For HfSnO4 (P2_1/m), which biaxial strain in the (010) plane brings the strain normal to the plane to 0.8 %, within 0.1 %? We calculate it with PET-OMat-S, using UPET. The available runs are at -1, -0.5, +0.5 and +1 % only.

We start at -0.5 % and get 0.4 %. The value so far is too low. Since a crystal that is stretched in a plane usually gets thinner across it, the next setting to try is -1 %, and it gives 0.8 %. The result matches 0.8 % within the tolerance, which ends the search after two runs.